Calculations with PBE in the unnamed code, one candidate at a time, are used to find which of 9 crystals that contain nitrogen has a shear modulus of 25 GPa, within 5 GPa.

For each candidate, the formation energy is available from earlier calculations, as listed here.

| candidate | structure | formation energy (eV/atom) |
|---|---|---|
| YSc2N3 | Immm | -1.7766 |
| Sc6Cr2CN | Fm-3m | -0.3178 |
| TiMo2N3 | P-3m1 | -0.7708 |
| Sc6AlN7 | C2/m | -1.7410 |
| TaNbN | P4/nmm | -0.6875 |
| Y2Al3In3N8 | Cmm2 | -0.7200 |
| Ti4MoCN4 | Imm2 | -1.2562 |
| Fe8CN | Fm-3m | 0.0396 |
| ScAl3In2N6 | P3m1 | -0.8096 |

Since earlier results for crystals that contain nitrogen show the shear modulus mostly falling as the formation energy rises, we choose candidates with this in mind. For the first candidate, Ti4MoCN4, we obtain a shear modulus of 169 GPa. We are above the target, so we move to Fe8CN, with a higher formation energy of 0.0396 eV/atom. Its result is 23 GPa. This crystal meets the requirement, and we stop here after two runs.